Tuning TiO2 (P4_2/mnm) to a target ionisation energy by way of the thickness of a film with (100) faces

The question is at which thickness of a film with (100) faces the ionisation energy of TiO2 (P4_2/mnm) comes to 7.632 eV, within 0.009 eV. It is settled by PBE calculations run in Quantum ESPRESSO. Possible settings: 7, 9.3, 11.6 and 13.9 Å only.

Starting at 13.9 Å: 7.595 eV.

Since the first run was at the end of the range and already came out too low, the search can move in one direction only. 11.6 Å gives 7.636 eV.

This is within the tolerance, so the search ends.